Our aim was to identify, among 13 crystals that contain lanthanum, a crystal with a band gap of 0.680 eV to within 0.100 eV. Each candidate's band gap was calculated in turn with PBEsol in CP2K 2026.2. The mean nearest-neighbour distance of each candidate is known from earlier calculations and is listed in the table below.

| candidate | structure | mean nearest-neighbour distance (Å) |
|---|---|---|
| LaScO3 | P3m1 | 2.184 |
| LaY2Al3O9 | Cm | 1.911 |
| KLaHf2O6 | P4/mmm | 2.191 |
| NaLaPb2O6 | P4/mmm | 2.293 |
| La2Al2InSb | Imm2 | 2.867 |
| La2Pd3Pt3 | P-4m2 | 2.953 |
| LaLu3Y2O9 | Cm | 2.217 |
| LaHf2CuO6 | P4/mmm | 2.173 |
| NaLaHf2O6 | P4/mmm | 2.181 |
| LaAlO3 | R-3c | 2.026 |
| LaTeF | P4/nmm | 2.830 |
| LaSi | Pnma | 2.824 |
| La3Pt2 | R-3 | 2.996 |

Since earlier work on crystals that contain lanthanum found that a larger mean nearest-neighbour distance usually accompanies a smaller band gap, the candidates were chosen with this in mind. We began with LaAlO3 and obtained a band gap of 3.879 eV. With the value above the target, we moved to LaSi, whose mean nearest-neighbour distance of 2.824 Å is larger, and found 0.000 eV. Since the value lay below the target, the next candidate was NaLaPb2O6, which has a smaller mean nearest-neighbour distance of 2.293 Å, and its calculation returned 0.000 eV. This is too low, so we turned next to a crystal with a smaller mean nearest-neighbour distance, namely LaHf2CuO6, whose mean nearest-neighbour distance is 2.173 Å. It gave 0.709 eV. This is the crystal that was sought, so the search ended here after four runs.